This section searches 8 crystals of the Cu3Au type for one with a transverse speed of sound of 2.81 km/s. A deviation of 0.05 km/s is allowed. Each candidate is calculated separately with WC in SIESTA. The table below lists the mean nearest-neighbour distance of each candidate. These values come from earlier calculations.

| candidate | mean nearest-neighbour distance (Å) |
|---|---|
| BaIn3 | 3.49 |
| Pd3Ru | 2.72 |
| MnZn3 | 2.64 |
| Ag3Au | 2.87 |
| TiZn3 | 2.72 |
| Ni3Ru | 2.51 |
| FeAu3 | 2.84 |
| Pt3Ru | 2.75 |

The choice of candidate follows earlier results. For crystals of the Cu3Au type, the transverse speed of sound mostly falls as the mean nearest-neighbour distance rises. The first candidate is MnZn3. Its transverse speed of sound comes out as 3.01 km/s. This is too high. The next choice is Pd3Ru, which has a larger mean nearest-neighbour distance of 2.72 Å. Its result is 2.82 km/s. The target of 2.81 km/s is met within the tolerance. The search over crystals took two runs.